Goal: find, among 9 crystals of space group Cmmm, a crystal whose maximum zone-centre phonon frequency without LO shift is 407.98 cm⁻¹ give or take 30.00 cm⁻¹. Method: PET-OMAD-S, code: UPET, one crystal per run.

Each candidate's mean atomic mass is known in advance and given below.

```
candidate	mean atomic mass (u)
TaSbO5	54.7
TaW3	183.1
VGaS4	41.5
ReW2O9	58.2
HfGeO4	52.5
HfNb2Si3	74.8
YTlBr4	102.2
Hf2AlGa	113.4
Ge3SnSe4	81.6
```

Among crystals of space group Cmmm, a higher mean atomic mass mostly goes with a lower maximum zone-centre phonon frequency without LO shift, according to earlier results. This tells us where to look first.

1. We begin with ReW2O9 and obtain 929.76 cm⁻¹.
2. The result is above the target. We move to a higher mean atomic mass and pick Hf2AlGa (113.4 u), which gives 314.67 cm⁻¹.
3. A linear estimate from the last two results points to a mean atomic mass of about 105.0 u. The closest remaining candidate is YTlBr4, at 102.2 u. It gives 195.74 cm⁻¹.
4. The result for YTlBr4 moved away from the target, against the rule of thumb, so the mean atomic mass is not all that counts. We carry on with the search. To bring the value up we choose a lower mean atomic mass: HfNb2Si3 has 74.8 u and gives 385.68 cm⁻¹.

This is within the tolerance, so the search ends with this crystal after four runs.